Finding a crystal with a given electron affinity among films that contain germanium

Which of 10 films that contain germanium has an electron affinity of 5.685 eV, within 0.060 eV? We calculate the electron affinity one candidate at a time with r2SCAN+D3(BJ) in the unnamed plane-wave code. Earlier calculations give the mean nearest-neighbour distance of each candidate, listed below.

```
candidate        crystal structure    film  mean nearest-neighbour distance (Å)
SiGeSnN4(010)               P2_1/m   7.8 Å                                1.770
Ga2SiGeO7(010)                  Cm   8.1 Å                                1.727
GeO2(10-11)                 P3_121   6.9 Å                                1.708
ZnGeO3(10-11)                  R-3  12.4 Å                                1.841
Zn2GeSnAs4(100)                I-4  11.5 Å                                2.439
Ag2GeTeS2(010)                Imm2  17.8 Å                                2.367
Ag2HgGeSe4(100)              I-42m   5.9 Å                                2.413
ThGeO4(100)               I4_1/amd  10.9 Å                                1.847
MgGeN2(11-20)                 P3m1   8.1 Å                                1.849
SiGeO4(010)                   Cmmm  15.3 Å                                1.790
```

For films that contain germanium, earlier results mostly pair a larger mean nearest-neighbour distance with a smaller electron affinity. Candidates are picked with this in mind.

Starting from SiGeO4(010), the calculated electron affinity is 4.890 eV. Below target, so we choose a smaller mean nearest-neighbour distance. Ga2SiGeO7(010) (1.727 Å) gives 4.829 eV. This run on Ga2SiGeO7(010) went the wrong way, showing that mean nearest-neighbour distance is not the only factor. We continue the search. Since the result falls short, the next pick has a smaller mean nearest-neighbour distance: GeO2(10-11) at 1.708 Å, yielding 5.696 eV. That matches the target of 5.685 eV, and the search among crystals stops here.